Which of the crystals of three elements comes closest to a target Debye temperature?

We look for a crystal with a Debye temperature of 348.12 K, give or take 20.00 K, among 17 crystals of three elements. The calculations use PBEsol in VASP and are done for one candidate at a time. The mean atomic mass is already known for every candidate, as listed below.

| candidate | mean atomic mass (u) |
|---|---|
| NaZnP (P4/nmm) | 39.78 |
| Hf2SeN2 (P-3m1) | 92.79 |
| ScNiSb (half-Heusler) | 75.14 |
| Pd6SnPb (Fm-3m) | 120.55 |
| Al8Ru3Os (Immm) | 59.11 |
| Sc4InN5 (Immm) | 36.47 |
| ZnWS4 (P2/c) | 62.91 |
| NaNbO3 (Amm2) | 32.78 |
| In5Sb3As2 (Imm2) | 108.92 |
| MgCuP (P4/nmm) | 39.61 |
| ZnBeTe2 (P-4m2) | 82.40 |
| CuAgSn (I4/mmm) | 96.71 |
| VRuSi (half-Heusler) | 60.03 |
| Sr3MgSe4 (Pm-3m) | 75.38 |
| CuPN2 (I-42d) | 30.63 |
| La3InN (Pm-3m) | 109.11 |
| CaMg3O4 (Pm-3m) | 22.12 |

Since earlier results for crystals of three elements show the Debye temperature mostly falling as the mean atomic mass rises, we choose candidates with this in mind.

1. The first candidate is NaNbO3, and its Debye temperature comes out as 467.06 K.
2. Since the value is too high, we look for a higher mean atomic mass. Al8Ru3Os, at 59.11 u, gives 596.04 K.
3. For Al8Ru3Os the result moved the wrong way. The mean atomic mass is a useful guide but not a complete one, so we continue. We are above the target, so we move to CuAgSn, with a higher mean atomic mass of 96.71 u. Its result is 190.20 K.
4. The linear estimate from the last two results is a mean atomic mass of about 82.08 u. We take ZnBeTe2, whose mean atomic mass of 82.40 u is nearest, and obtain 267.18 K.
5. A straight line through the last two results puts the target at a mean atomic mass of about 67.35 u. Of the remaining crystals, ZnWS4 comes nearest (62.91 u), and it gives 217.79 K.
6. The result for ZnWS4 moved away from the target, against the rule of thumb. So the mean atomic mass is not all that counts, and we continue. We are below the target, so we move to VRuSi, with a lower mean atomic mass of 60.03 u. Its result is 330.15 K.

That matches the target of 348.12 K, and the search is complete.